This experiment determines, with PBE in VASP, the biaxial strain in the (100) plane at which WSnO5 (Pm) has a mean nearest-neighbour distance within 0.001 Å of 1.914 Å. The protocol allows calculations at -0.8, 0, +0.8 and +1.6 % and at no intermediate or further settings.

At 0 % the first result is 1.910 Å. At this stage the result is too low, and stretching a crystal usually moves its atoms apart. Setting +0.8 % is therefore run next. It gives 1.913 Å. This is within the tolerance, and the search ends.